**Adjusting the biaxial strain in the (10-10) plane to give Ti3V2Si3 (P6_3/mcm) a chosen mean nearest-neighbour distance**

For Ti3V2Si3 (P6_3/mcm), the task is to find the biaxial strain in the (10-10) plane at which the mean nearest-neighbour distance comes to 2.536 Å, give or take 0.002 Å. The runs were done with r2SCAN in VASP. Keep in mind that we can only run the calculations at -1.5, 0, +1.5 and +3 %, so the answer has to be one of those settings.

Starting at -1.5 %, the value is 2.509 Å.

The current result is too low, and stretching a crystal usually moves its atoms apart. Putting those two together, the next setting to try was +1.5 %. It gave 2.535 Å.

This result is within the tolerance, which ends the search.